This entry follows a search through 13 films with (11-20) faces for an electron affinity of 3.2 eV, within 0.1 eV. Each candidate is calculated in turn with r2SCAN, using GPAW 26.7.0. The table below lists the band gap of each candidate, as found in earlier calculations.

| candidate | crystal structure | film | band gap (eV) |
|---|---|---|---|
| AlInO3(11-20) | R3m | 8.1 Å | 2.11 |
| GaAlAs2(11-20) | R3m | 8.1 Å | 1.43 |
| GaInSb2(11-20) | R3m | 4.5 Å | 1.29 |
| InAgSe2(11-20) | P3m1 | 4.3 Å | 2.14 |
| ZnHgSeS(11-20) | R3m | 4.0 Å | 2.16 |
| Ga2SbAs(11-20) | P3m1 | 6.3 Å | 0.73 |
| MgHgTeSe(11-20) | R3m | 4.4 Å | 2.47 |
| YH2Cl(11-20) | P6/mmm | 15.2 Å | 1.38 |
| ZnCd2TeSe2(11-20) | P3m1 | 6.6 Å | 1.92 |
| MgZnTe2(11-20) | P3m1 | 6.6 Å | 2.68 |
| MgHgSe2(11-20) | R3m | 4.3 Å | 2.35 |
| Zn3SeS2(11-20) | P3m1 | 3.9 Å | 3.21 |
| LuF3(11-20) | P-3m1 | 3.9 Å | 7.32 |

Since earlier results for films with (11-20) faces show a larger band gap mostly going with a smaller electron affinity, the search follows that pattern when choosing candidates.

The first candidate is GaAlAs2(11-20), with an electron affinity of 4.0 eV.

Too high. We move to a larger band gap and try Zn3SeS2(11-20) (3.21 eV), which gives 3.0 eV.

A straight line through the last two results puts the target at a band gap of about 2.85 eV. Of the crystals left, MgZnTe2(11-20) comes nearest (2.68 eV) and gives 3.2 eV.

This is the crystal the search was after, found after three runs.